A target lattice thermal conductivity at 300 K of 22.51 W/(m K), with a tolerance of 0.10 W/(m K), is set for ZnSe (zinc blende). The required biaxial strain in the (001) plane is located by calculations with PET-MAD-S 1.6 in UPET. Runs are possible only at the following settings: -1.5, -0.75, 0, +0.75 and +1.5 %.

The initial calculation is performed at 0 % and yields 21.91 W/(m K). The value lies below the target. To establish the direction, a further run is made at −0.75 %, which gives 22.01 W/(m K). The direction of the last step was correct, though not sufficient. At −1.5 %, further along, 22.47 W/(m K) is obtained. The tolerance is met, and the search is concluded after three runs.